We want the pressure at which InBi3S6 (R3m) has a band gap of 0.83 eV, to within 0.01 eV. The runs below use optB86b-vdW in VASP 6.6.1. The structures used here were first relaxed with r2SCAN+D3(BJ). The tabulated values were then calculated on those fixed structures. Keep in mind that the calculations are available at 0, 0.5, 1 and 1.5 GPa and at no other settings.

At 0 GPa, the result is 0.88 eV.

Starting from an extreme setting, the first result was too high. Settings on that side are exhausted by definition, so we move inward to 0.5 GPa. The result there is 0.83 eV.

That meets the target within the tolerance, which ends the search after two runs.